Finding a wanted ionisation energy among films that contain lanthanum

Using the unnamed code with r2SCAN, we go through 9 films that contain lanthanum, one at a time, to find an ionisation energy of 3.693 eV within 0.100 eV.

The table below lists the mean nearest-neighbour distance for every candidate, taken from earlier calculations.

```
candidate      crystal structure    film  mean nearest-neighbour distance (Å)
LaTaO4(010)                 C2/c   5.7 Å                               1.9334
LaY3O6(11-20)               P3m1   5.6 Å                               2.1922
La3LuO6(010)                  Cm   3.8 Å                               2.2047
LaAs(001)              rock salt   6.1 Å                               2.9779
LaAs2(001)                P2_1/c  20.3 Å                               2.6683
La2O3(11-20)               P-3m1   5.9 Å                               2.3070
LaSbO4(010)                 Pbcn  12.9 Å                               2.0269
LaAlO3(11-20)               R-3c  10.7 Å                               1.9710
LaBiTe2O(110)             P4/nmm   8.5 Å                               2.6351
```

Earlier results give us a hint for films that contain lanthanum. Those whose mean nearest-neighbour distance is larger mostly have an ionisation energy that is lower, so we pick candidates with that in mind.

The first candidate is LaY3O6(11-20), with an ionisation energy of 4.138 eV. With the result above the target, the next choice is La2O3(11-20), which has a larger mean nearest-neighbour distance of 2.3070 Å. Its result is 3.817 eV. We need to come down, so we try a larger mean nearest-neighbour distance: LaBiTe2O(110) at 2.6351 Å, which gives 4.542 eV. The result for LaBiTe2O(110) moved away from the target, against the rule of thumb, so the mean nearest-neighbour distance is not all that counts. The search goes on. We need to come down, so we try a larger mean nearest-neighbour distance: LaAs(001) at 2.9779 Å, which gives 3.756 eV. That lies close enough to 3.693 eV, so this is the crystal the search was meant to find.